### Strain along [100] under uniaxial stress and the volume per atom of NiPt3Si3Ge (Pm)

Target: a volume per atom of 14.85 Å³ (within 0.01 Å³) for NiPt3Si3Ge (Pm). The strain along [100] under uniaxial stress is varied and each setting is calculated with MACE-MPA-0 in MACE. Calculations are available only at -2, -1, 0, +1 and +2 %.

The first run, at 0 %, gives 14.83 Å³. The last result is too low. As stretching a crystal usually gives it more volume, the next candidate is +2 %, whose run gives 14.92 Å³. The target lies between the results at 0 % and +2 %, so +1 % is next. It gives 14.88 Å³. The target of 14.85 Å³ lies between the results for 0 % and +1 %, which are neighbouring settings, but neither result is within the tolerance. The closest is 0 %, with 14.83 Å³. A straight line between the two results reaches the target at about +0.4 %.